I want the band gap of GaAlP2 (P3m1) to come to 1.28 eV, within 0.01 eV, and I search for the strain along [11-20] under uniaxial stress that achieves this with LDA calculations in PySCF 2.15.1. For the structures themselves I relied on a prior relaxation with PBEsol. I can only run the calculations at -3, -2, -1 and 0 %, so the answer must be picked from these settings.

I begin with -3 %, which yields 1.08 eV. My first run already used a setting at one end of the range, and its value came out too low. That leaves only settings on one side, so I try -1 % next. It gives 1.28 eV. Close enough: the search finishes here, after two runs in total.